I looked for a crystal among 9 crystals of space group Cm that contain nitrogen with a band gap of 1.2 eV, give or take 0.1 eV. Each candidate was calculated in turn with optB86b-vdW in VASP. Structure relaxation was done earlier with PBEsol, and I kept those structures here. This table gives the mean atomic mass of each candidate, known before the search.

```
candidate   mean atomic mass (u)
Al3Ga2InN6                    35
Al4GaInN6                     31
AlGa4InN6                     42
Ga3InN4                       48
Ta5NbN6                       90
ZrTi3CrN5                     36
Al5InN6                       28
Ga5InN6                       46
Ta5WN6                        98
```

Earlier results for crystals of space group Cm that contain nitrogen show that those with a higher mean atomic mass mostly have a smaller band gap. I used this to guide the choice.

I began with Al5InN6 and got 2.5 eV.

Above the target, so I went to a higher mean atomic mass. Ga3InN4 (48 u) gives 1.0 eV.

By a straight line through the two latest results, the target lies near a mean atomic mass of 45 u. So next is Ga5InN6, at 46 u: 1.2 eV.

This is the crystal I was looking for, so the search ends here.